**Tuning the change in volume per atom of CuIrMo2 (Pmm2) through the pressure**

We searched for the pressure that gave CuIrMo2 (Pmm2) a change in volume per atom of -2.418 %, within 0.090 %. The calculations used LDA in SIESTA 5.4.2. We could run the calculations at 2, 4, 6 and 8 GPa and at no other settings.

A first run at 2 GPa came out at -0.628 %. The first run had used the setting at one end of the range. Its result was too high. Only settings on one side were left. The next was 6 GPa. It gave -1.862 %. A linear estimate put the target at about 7.8 GPa. The next run used 8 GPa, the nearest setting. Result: -2.436 %. This lay within the tolerance of the target, so we stopped.